### Which of the crystals that contain nitrogen has the minimum optical phonon frequency we want

The question is which of 11 crystals that contain nitrogen has a minimum optical phonon frequency of 472.12 cm⁻¹, within 10.00 cm⁻¹. I calculated the minimum optical phonon frequency for one candidate at a time, with r2SCAN in VASP.

I looked up the bulk modulus for each candidate in earlier calculations. The table below lists them.

| candidate | bulk modulus (GPa) |
|---|---|
| HfTiN2 (P4/mmm) | 288.46 |
| TiN (P6_3/mmc) | 237.83 |
| WN (WC type) | 415.84 |
| YSc4N5 (I4/m) | 199.37 |
| CaMg2N2 (P-3m1) | 112.07 |
| B4PN3 (P-43m) | 291.63 |
| HfNF (half-Heusler) | 235.57 |
| CaCN2 (R-3m) | 76.54 |
| Al3As2N (I-4m2) | 100.83 |
| AlB2PN2 (P3m1) | 217.89 |
| MgGeN2 (R3m) | 147.47 |

I went by a trend seen in earlier results for crystals that contain nitrogen. Those with a higher bulk modulus mostly have a higher minimum optical phonon frequency.

The search began with HfNF. That gives 254.52 cm⁻¹. This falls short. WN has a higher bulk modulus, 415.84 GPa, so I tried it next. It gives 473.29 cm⁻¹. This is the one. The search among the crystals stops here.